Calculations at the PBEsol level with CP2K were used to find the thickness of a hydrogen-capped film with (100) faces for which the band gap of SiGe (Pmma) equals 0.96 eV to within 0.06 eV. No runs are possible at settings other than 3.9, 5.9, 7.9 and 9.8 Å.

A first run at 7.9 Å gave 1.23 eV.

A second run at 9.8 Å was made to determine the direction, since the first value was too high. It yielded 0.98 eV. The deviation from the target of 0.96 eV is smaller than the tolerance, and the search was stopped at this point.